Which biaxial strain in the (10-10) plane gives Nb2AlN (P6_3/mmc) the wanted strain normal to the plane

The goal is the biaxial strain in the (10-10) plane that brings the strain normal to the plane of Nb2AlN (P6_3/mmc) to 1.038 %, with a tolerance of 0.200 %. The runs use PBEsol in VASP. The search is limited to the settings -2.4, -1.2, +1.2 and +2.4 %.

The search begins at +1.2 %, with a result of -0.976 %.

The current result is too low, and a crystal that is stretched in a plane usually gets thinner across it. The next run therefore uses -2.4 % and yields 2.454 %.

A straight line through the last two runs reaches the target at about -0.9 %. The nearest available setting is -1.2 %, which gives 1.046 %.

This value falls within the tolerance, and the search concludes.